We sought the share of Sn replaced by Ge at which the volume per atom of LiSnNO (Pca2_1) reaches 12.969 Å³, within 0.100 Å³. The volume per atom was calculated with MACE-MPA-0 in MACE. Only 0, 25, 50, 75 and 100 % are available as settings for the runs.

The first run, at 100 %, gives 11.359 Å³. The result of the first run was too low. That run used a setting at the end of the range, so only one side was left to search. With 50 %, the value was 12.500 Å³.

A straight line through the last two runs points to about 29 %. The run at 25 %, the nearest setting, gives 12.992 Å³. The result is close enough to 12.969 Å³, so no further runs were needed.

The table summarizes the runs described above in chronological order.

\begin{tabular}{lr}
\hline
share replaced (\%) & volume per atom (Å³) \\
\hline
100 & 11.359 \\
50 & 12.500 \\
25 & 12.992 \\
\hline
\end{tabular}